Solution sheet: share of Ge replaced by C and the bulk modulus of Si4Ge5Sn (Cm)

At which share of Ge replaced by C does the bulk modulus of Si4Ge5Sn (Cm) reach 156.9 GPa, within 6.0 GPa? Calculations with PET-OMAD-S in UPET 0.3.1 answer this. We can run the calculation at 20, 60, 80 and 100 % only.

Start at 20 %. The result is 83.3 GPa. The first value was too low, and it came from an end setting. Only one direction is open. The next run uses 60 % and gives 126.3 GPa. From the last two runs, a straight line puts the target at about 88 %. The nearest setting is 80 %. There we get 157.9 GPa. This is within the tolerance. The search ends.